Finding the biaxial strain in the (001) plane that gives InAlN2 (Pmc2_1) the wanted band gap

Goal: the biaxial strain in the (001) plane that brings the band gap of InAlN2 (Pmc2_1) to 2.23 eV, within 0.01 eV. Each run is a calculation with HSE06@PBE in GPAW 26.7.0. These calculations start from structures relaxed earlier with PBE. Runs are possible only at the following settings: 0, +0.8, +1.6 and +2.4 %.

First run: at 0 %, the value is 2.31 eV. The value from the first run, taken at an end of the range, was too high. The settings left to try all lie on the same side of it. Of these, +1.6 % is next, with a result of 2.26 eV.

A linear estimate from the last two points puts the target near +2.56 %. I run at +2.4 %, the closest setting, and get 2.23 eV. The result is within the tolerance, so no further runs are needed. The search took three runs in total.